At what share of O replaced by Cl does the distance to the site's neighbours of NiAuO2 (P-4m2) reach 2.095 Å, within 0.006 Å? To be settled by PBEsol calculations in VASP. Calculations are limited to the settings 0, 6.25, 12.5 and 25 %.

Began at 25 % and got 2.252 Å. An end setting was used first and its value is too high. Only one side is left to search, and 6.25 % comes next, with 2.091 Å. That meets the target of 2.095 Å within tolerance. No further runs needed.